**The pressure at which ZnCd2SeS2 (P3m1) reaches a chosen lattice parameter c**

The task is to find the pressure at which the lattice parameter c of ZnCd2SeS2 (P3m1) reaches 10.154 Å, within 0.010 Å. We answer it with PET-MAD-S 1.6 calculations in UPET. Here the available settings are 0, 1.5, 3, 4.5 and 6 GPa, and results exist for no others.

We begin at 6 GPa and obtain 9.953 Å. As the value we have is too low, we use the fact that pressure usually shortens the lattice parameters to decide where to go next. This points to 3 GPa, for which the calculation gives 10.039 Å. A straight line through the last two runs reaches the target at about -1.0 GPa. The nearest available setting is 0 GPa, which gives 10.155 Å. This meets the target of 10.154 Å within the tolerance, which ends the search.

Taken together, the runs described so far are these, listed in the order in which they were performed:

| pressure (GPa) | c (Å) |
|---|---|
| 6 | 9.953 |
| 3 | 10.039 |
| 0 | 10.155 |